# Looking through crystals that contain antimony for the required minimum direct gap

I have 10 crystals that contain antimony to choose from, and I want one with a minimum direct gap of 0.43 eV within 0.04 eV. I compute the minimum direct gap for one candidate at a time, with RPBE in Quantum ESPRESSO. The starting point was a set of structures relaxed earlier with PBEsol.

The mean atomic mass of each candidate is already known and is listed below.

| candidate | mean atomic mass (u) |
|---|---|
| NaMgSb (P4/nmm) | 56 |
| AlGa3Sb4 (P-4m2) | 90 |
| Rb2AgSbO4 (P2_1/m) | 58 |
| AlSb (wurtzite) | 74 |
| TaSbO5 (Pm) | 55 |
| Mg3SbP (P3m1) | 45 |
| NaCaSb (P4/nmm) | 62 |
| Ga4SbAs2P (Pmm2) | 73 |
| AlIn2Sb3 (P3m1) | 104 |
| Al2GaSb3 (I-4m2) | 81 |

Earlier results for crystals that contain antimony indicate that the minimum direct gap tends to be smaller when the mean atomic mass is higher, so I chose candidates with this in mind.

First I calculated NaCaSb, and the minimum direct gap is 1.36 eV. Above target, so the next candidate is AlGa3Sb4, with a higher mean atomic mass of 90 u. It gives 0.45 eV. I therefore ended the search here, since this is the crystal I set out to find.